## Finding a match for a specified Young's modulus among crystals of space group P2_1/c

The goal was to identify which of 12 crystals of space group P2_1/c has a Young's modulus of 189.1 GPa to within 7.0 GPa. For this purpose, the Young's modulus was calculated with MACE-MPA-0 in MACE, one candidate after another.

The table below lists the volume per atom of each candidate, as known from earlier calculations.

```
candidate	volume per atom (Å³)
TaFeO4	11.5
Ca2SiO4	14.0
Ni2SiGe	12.9
TiTaO4	10.5
BaZrAl2O6	14.3
TaPO	14.4
CaCdC2O6	12.7
TaMoO4	11.4
TiNbO4	11.6
SnPTe3	32.7
MgSc2GeO6	10.3
Y2Si2O7	13.3
```

Earlier results for crystals of space group P2_1/c show that those with a larger volume per atom mostly have a lower Young's modulus, and this trend guided the choice among the candidates.

The initial calculation, for Ni2SiGe, gives 166.6 GPa.

The value falls short of the target, and we therefore selected TaMoO4, whose volume per atom of 11.4 Å³ is smaller. Its calculation gives 271.4 GPa.

A straight line through the last two results puts the target at a volume per atom of about 12.6 Å³. Of those left, CaCdC2O6 comes nearest (12.7 Å³), and it gives 73.9 GPa.

This is below the target, so we turned to a crystal with a smaller volume per atom, namely TaFeO4 (11.5 Å³), which gives 239.2 GPa.

As the value lies above the target, the search continued with TiNbO4, which has a larger volume per atom of 11.6 Å³ and gives 192.4 GPa.

With agreement within the tolerance, this crystal is the one sought, found after five runs.